For BP (zinc blende), the strain along [111] under uniaxial stress is varied until the uniaxial stress reaches -6.45 GPa within 1.00 GPa, with each run calculated by PET-OMat-S in UPET 0.3.1. The choice is limited to -2.4, -1.2, +1.2 and +2.4 %, because runs were possible only at these settings.

A first run at +1.2 % results in 4.19 GPa. Up to this point the value was too high. It is known that more stretching needs more tensile stress, so the search moved to -2.4 % and obtained -9.44 GPa.

The last two runs give a linear estimate of about -1.6 %. The nearest setting to this is -1.2 %, where the result is -4.67 GPa. The neighbouring settings -2.4 % and -1.2 % gave results on either side of -6.45 GPa, but neither came within the tolerance. The closer of the two was -1.2 %, with -4.67 GPa. A straight line between the two results reaches -6.45 GPa at about -1.6 %.